Using PBEsol in VASP, the formation energy was calculated for one candidate at a time, to find which of 9 crystals that contain hafnium reaches -2.60 eV/atom, within 0.07 eV/atom. Earlier calculations give the following values of mean nearest-neighbour distance for the candidates.

```
candidate  structure  mean nearest-neighbour distance (Å)
Zr2HfN3       I4/mmm                                 2.24
Hf2NbCN2        I4mm                                 2.22
MgHfO3          C2/m                                 1.96
Hf3Ti4N7        C2/m                                 2.14
HfTiSiGe        Pmma                                 2.62
HfWO4         P2_1/c                                 2.01
LaHfN2          R-3m                                 2.33
RbScHf2O6     P4/mmm                                 2.11
ZrHfN2            C2                                 2.24
```

Within crystals that contain hafnium, the mean nearest-neighbour distance and the formation energy have mostly risen together in earlier results: a larger mean nearest-neighbour distance, a higher formation energy. That helps decide where to look. First in line is Zr2HfN3. Its formation energy is -1.98 eV/atom. The result lies above the target. We therefore moved to a smaller mean nearest-neighbour distance and tried Hf3Ti4N7 (2.14 Å), which gives -1.94 eV/atom. Here Hf3Ti4N7 moved the result away from the target, against expectation from the rule of thumb. The mean nearest-neighbour distance alone does not settle it, and we go on. Since the value is too high, the next candidate should have a smaller mean nearest-neighbour distance. That is HfWO4, at 2.01 Å, and it yields -2.64 eV/atom. That matches the target of -2.60 eV/atom, and the search ends with this crystal.